# Selecting from crystals that contain gallium on the basis of effective electron mass

The aim is to identify, from 17 crystals that contain gallium, a crystal whose effective electron mass equals 0.279 mₑ with a tolerance of 0.010 mₑ. Candidates are calculated one after another with PBEsol in the unnamed code. For each candidate, the band gap is already available from earlier calculations and is reported below.

```
candidate      structure  band gap (eV)
GaP             wurtzite          1.289
AlGa4As3P2         I-4m2          1.184
ScGa2In3N6            Cm          0.823
Ga4As3P             Amm2          0.697
Mg2GaAgTe4         I-42m          1.182
GaIn2AsP2             Cm          0.390
AlGa2As3           I-4m2          0.834
Ga5BP6                Cm          1.065
LuGa4In3O12           R3          1.872
GaInS3               R-3          0.474
Ba2GaIn3O8            P3          1.620
Al3Ga2InAs4P2         P1          1.117
AlGaInN3              Cm          1.251
LuAl2GaO6             Cm          3.140
GdGa3O6               R3          2.672
ZnAl3GaCdO8          R3m          2.840
Al6GaBP8           F-43m          1.023
```

In the case of crystals that contain gallium, earlier work shows that a larger band gap is largely associated with a larger effective electron mass, and the search is steered accordingly.

The search starts with ScGa2In3N6, yielding 0.129 mₑ. Since the result lies below the target, the next candidate should have a larger band gap. The choice is LuGa4In3O12 (1.872 eV), giving 0.226 mₑ. The last two results, joined by a straight line, point to a band gap of about 2.445 eV. Among the candidates left, GdGa3O6 is nearest, with 2.672 eV, and gives 0.273 mₑ. The result agrees with 0.279 mₑ within the tolerance, so this crystal is the one sought.